The question is at which share of C replaced by Ge the mean nearest-neighbour distance of SiC (wurtzite) reaches 2.3863 Å, within 0.0300 Å. Calculations with PBEsol in GPAW answer it. Calculations are available only at 0, 33.3, 66.7, 83.3 and 100 %, so the answer must be chosen from these settings.

The first run, at 33.3 %, gives 1.9910 Å. This is too low, and one run does not show which way to go, so a second run follows at 66.7 %. It gives 2.0748 Å. Moving on in the same direction to 100 % gives 2.4010 Å, since the previous step had not gone far enough. This agrees with the target of 2.3863 Å within the tolerance, so the search ends after three runs. By interpolation, a value of precisely 2.3863 Å is expected near 98.5 %.